The task is to find a crystal with a band gap of 2.895 eV, within 0.100 eV. There are 13 crystals of four elements to choose from. We calculate them one by one with r2SCAN in VASP 6.6.1. We did not relax the structures again. They had been relaxed with PBE before. The mean atomic mass is already known for every candidate. The table lists it.

```
candidate,structure,mean atomic mass (u)
Al5Ga2InN8,P-42m,31.33
Ta2WMoP4,Pm,95.70
Cs4TaBiCl12,P-3m1,74.83
Mg2GeSnO6,R3,33.59
SrHfRu2Si2,P4mm,87.40
CdSi2PbO7,C2,44.34
SiGeSn2O8,Cmmm,38.84
Sr2ZrSnO6,P4/mbm,48.12
NaInSO,Pmm2,46.47
Cs2TlFeF6,Fm-3m,64.00
Au4GePbP4,Amm2,119.16
Al6Cd4SO12,I-43m,36.33
TiCoRuSi6,I4mm,41.82
```

For crystals of four elements, earlier results link mean atomic mass and band gap. Where the mean atomic mass is higher, the band gap is mostly smaller. This helps us pick candidates.

Our first choice is CdSi2PbO7. The calculated band gap is 1.416 eV. This lies below the target. So we move to a lower mean atomic mass. Al5Ga2InN8 has 31.33 u and gives 2.870 eV. So this is the crystal we were looking for.